### How I picked one of the films that contain caesium for its ionisation energy

The question is which of 15 films that contain caesium has an ionisation energy of 3.402 eV, within 0.200 eV. I calculated the ionisation energy one candidate at a time with HSE06 in VASP. I took the crystal structures from an earlier relaxation with PBE and did not relax them again.

I collected the band gap of the candidates from earlier calculations in this table:

```
candidate          crystal structure                     film  band gap (eV)
CsRbICl(11-20)                   R3m                    5.1 Å           4.66
CsI(110)                   CsCl type                   13.2 Å           4.28
Cs2TeCl6(111)                  Fm-3m                   18.7 Å           3.64
CsI3(001)                       Pnma                   10.5 Å           2.84
Cs2CdCl4(100)                 I4/mmm                   10.8 Å           4.43
Cs2PdC2(11-20)                 P-3m1                   11.5 Å           1.63
CsH(110)                   CsCl type                   10.9 Å           2.66
Cs2GaAgCl6(11-20)              P-3m1                   14.8 Å           3.68
Cs2RbTlI4(11-20)                   –  11 Å, Tl at the surface           4.34
CsCl(001)                  rock salt                    7.1 Å           5.72
CsRbI2(11-20)                      –  11 Å, Rb at the surface           4.36
CsAlBr4(100)                    Pnma                   12.6 Å           5.58
CsGaS2(001)                     C2/c                   11.1 Å           3.68
Cs2O(11-20)                     R-3m                    8.5 Å           1.37
Cs5Sr2BiSb2(100)                I4mm                   12.0 Å           0.47
```

Earlier results for films that contain caesium suggest that the ionisation energy is mostly higher when the band gap is larger. That guided my choice. I started with Cs2PdC2(11-20), which gives 2.771 eV. The value is too low, so CsH(110) is tried next for its larger band gap of 2.66 eV. It gives 3.459 eV. This is the one, and the search ends here.